Which of 13 crystals of two elements has an elastic constant C33 of 136.26 GPa, within 8.00 GPa? You calculate the elastic constant C33 for one candidate at a time with MEAM in LAMMPS. For each candidate we already know the volume per atom from previous calculations, as the table shows.

```
candidate  structure  volume per atom (Å³)
Co6Pd          P-3m1                  11.7
V8Pt          I4/mmm                  14.0
Co5Pd3         P-6m2                  12.6
FeCo8         I4/mmm                  11.2
CoCu3           R-3m                  11.7
Co4Pd         I4/mmm                  11.8
V4Pd5         I4/mmm                  14.4
Al4Co           R-3m                  15.0
Co5Cu          P-6m2                  11.2
Al3Co          P-6m2                  14.8
Co2Ni      CdI2 type                  11.0
Ni5Pd3        I4/mmm                  12.7
Fe2Ni         I4/mmm                  11.6
```

Past results for crystals of two elements guide the search. In these crystals a larger volume per atom mostly means a lower elastic constant C33.

The search begins with Co6Pd. The calculation yields an elastic constant C33 of 366.36 GPa. Too high, so you choose Al4Co, whose volume per atom is larger at 15.0 Å³. The calculation gives 125.63 GPa. A straight line through the last two results puts the target at a volume per atom of about 14.9 Å³. Of the candidates left, Al3Co comes nearest with 14.8 Å³, and it gives 132.36 GPa. The value is close enough to 136.26 GPa, so this crystal is the answer.